Among 10 crystals of space group R-3, find one with a maximum zone-centre phonon frequency without LO shift of 534.67 cm⁻¹ to within 20.00 cm⁻¹. Each candidate needs its own PET-OMat-S calculation in UPET 0.3.1.

From earlier calculations we have the volume per atom of all candidates. The table lists them.

\begin{tabular}{lr}
\hline
candidate & volume per atom (Å³) \\
\hline
FeCo3Se8 & 16.551 \\
MgOsO3 & 10.815 \\
Co6Ir & 11.484 \\
Y3Ag4 & 23.433 \\
PTe3H & 22.416 \\
AlRuBi2O6 & 11.925 \\
NbAl10Mo & 15.842 \\
FeCu5Sn6 & 19.067 \\
HfZnO3 & 11.870 \\
PdPt3Bi8 & 26.600 \\
\hline
\end{tabular}

For crystals of space group R-3, earlier results link volume per atom and maximum zone-centre phonon frequency without LO shift. Where the volume per atom is larger, the maximum zone-centre phonon frequency without LO shift is mostly lower. That steers the search.

Our first choice is FeCu5Sn6. The calculation gives 225.10 cm⁻¹. Too low. The next candidate should have a smaller volume per atom. We take Co6Ir (11.484 Å³), which gives 234.28 cm⁻¹. A smaller volume per atom should bring the value up. So we try MgOsO3, at 10.815 Å³. The result is 714.11 cm⁻¹. No match, then. The volume per atom of the wanted crystal ought to lie between 10.815 Å³ and 11.484 Å³. That follows from the results and from the rule that guided the search. Yet none of the remaining candidates has a volume per atom in that range. The best result was for MgOsO3: 714.11 cm⁻¹.